### Which of the crystals of space group I-42m has the wanted refractive index?

We looked for a crystal among 12 crystals of space group I-42m whose refractive index is 2.336, with a tolerance of 0.030. Each candidate was calculated in turn with r2SCAN in the unnamed plane-wave code. Here are the band gaps of all the candidates, as found in earlier calculations.

| candidate | band gap (eV) |
|---|---|
| MgCd2HgS4 | 1.612 |
| Na3NbO8 | 3.245 |
| NaMg2AlTe4 | 2.871 |
| HfZnCu2S4 | 1.472 |
| Zn2AlAgS4 | 2.423 |
| K3NbO8 | 3.296 |
| Mg2GaCuSe4 | 1.431 |
| BaNa2SiS4 | 3.346 |
| K2NaSbS4 | 2.662 |
| GaCd2AgS4 | 1.452 |
| Al4CN2O | 2.478 |
| SrLi2SnS4 | 2.980 |

For crystals of space group I-42m, a larger band gap usually goes along with a lower refractive index, based on earlier results. This helped us choose the next candidate.

For K3NbO8, our first candidate, we get a refractive index of 1.632. That falls short of the target. Moving to a smaller band gap, we tried MgCd2HgS4 at 1.612 eV, which gives 2.345. So this is the crystal we were looking for.